This search looked for a band gap of 5.205 eV, within 0.200 eV, among 10 crystals that contain zinc. The band gap was computed candidate by candidate with G0W0@HSE06 in VASP. Structure relaxation had been done earlier with r2SCAN. Known values of the mean atomic mass for the candidates were as follows.

| candidate | mean atomic mass (u) |
|---|---|
| ZnSe (zinc blende) | 72.18 |
| Zn3CdTe2Se2 (P3m1) | 90.21 |
| ZnMoO4 (I4_1/a) | 37.55 |
| HfZnGa2N4 (I-42m) | 54.92 |
| ZnSnO3 (R-3) | 46.42 |
| MgZnSe2 (R3m) | 61.91 |
| ZnGeO3 (R-3) | 37.20 |
| ZnPbO3 (R-3) | 64.12 |
| TiZnO3 (R-3) | 32.25 |
| ZnBeTeSe (Pmm2) | 70.24 |

Among crystals that contain zinc, a higher mean atomic mass had mostly gone with a smaller band gap in earlier results. The search used this as a guide, within crystals that contain zinc only.

The first calculation, for Zn3CdTe2Se2, returned 1.221 eV. Below target, so the search moved to a lower mean atomic mass: ZnGeO3 (37.20 u) gave 5.263 eV. This was the crystal sought, and the search for 5.205 eV ended after two runs.